For NiCuS2 (P3m1), the share of S replaced by Se is varied until the lattice parameter a is within 0.0090 Å of 3.7654 Å. The runs use PBEsol in the unnamed plane-wave code. The available settings are limited to 0, 16.7, 50, 83.3 and 100 %.

The initial run is at 50 %. It gives 3.6734 Å. A second run at 0 % is needed to establish the direction, since the first value is too low. It gives 3.5885 Å.

Reversing direction, the next run is at 100 % and yields 3.7591 Å. This meets the target: at 100 %, the result is 3.7591 Å, after three runs in total.